The aim is to find the pressure at which AlGa2InSb4 (Pmm2) has a volume per atom of 28.5 Å³, within 0.1 Å³. The volume per atom is calculated with r2SCAN in the unnamed code. Calculations are available only at 0, 2, 4 and 6 GPa.

A first calculation at 0 GPa gives 30.5 Å³.
The value so far is too high. Since pressure lowers the volume per atom, the next setting is 4 GPa, which gives 28.5 Å³.
This meets the target of 28.5 Å³ within the tolerance, and no further runs are needed.